For MgZn3O4 (P-43m), runs with PET-MAD-S 1.6+D3(BJ) in UPET 0.3.1 search for the strain along [001] under uniaxial stress that brings the transverse strain to -1.358 %, within 0.100 %. At settings other than -3, -1.5, +1.5 and +3 %, no runs can be done.

First run: -1.5 %, giving 0.665 %. So far the result is too high. Because a crystal that is stretched in one direction usually shrinks across it, the search turns to +1.5 %. The run there gives -0.651 %.

A straight line through the last two runs reaches the target at about +3.1 %. The nearest available setting, +3 %, gives -1.295 %. The target of -1.358 % is met within the tolerance, and the search is complete after three runs.